The question is which of 9 crystals of space group Pm-3m that contain carbon reaches a lattice parameter a of 3.811 Å, within 0.030 Å. Each candidate is calculated in turn, with PBE in Quantum ESPRESSO. The mean atomic mass is already known for each candidate:

```
candidate,mean atomic mass (u)
ScCo3C,46.8
La3PbC,127.2
HfNb3C4,63.2
Ni3PbC,79.1
LiNi3C,39.0
LiCo3C,39.1
Nb4CN3,53.2
GaW3C,126.7
ZnCo3C,50.8
```

Among crystals of space group Pm-3m that contain carbon, a higher mean atomic mass mostly goes with a larger lattice parameter a, according to earlier results. We use this to choose the next candidate.

Run 1 is for HfNb3C4. It gives 4.520 Å.

This is too high. The next choice is LiNi3C, whose mean atomic mass is lower, at 39.0 u. It gives 3.755 Å.

A straight line through the last two results puts the target at a mean atomic mass of about 40.8 u. Closest among those left is LiCo3C (39.1 u), which gives 3.716 Å.

The result for LiCo3C moved away from the target. This goes against the rule of thumb. So the mean atomic mass is not all that counts. The search goes on. Since the result was below the target, I moved to a higher mean atomic mass and tried ScCo3C (46.8 u), which gave 3.802 Å.

This crystal is the one sought. The search ends.